We want the density of V2O5 (P2_1/m) to be 3.54 g/cm³, give or take 0.04 g/cm³. The setting we change is the pressure. Each run is a PBEsol calculation in the unnamed code. Only a fixed set of settings can be run: 0, 0.3, 5 and 7.5 GPa.

The first run, at 0.3 GPa, gives 3.65 g/cm³. The last value was too high. Since pressure raises the density, the right move is toward 0 GPa. The result there is 3.54 g/cm³. This is close enough to the target of 3.54 g/cm³, and we stop after two runs.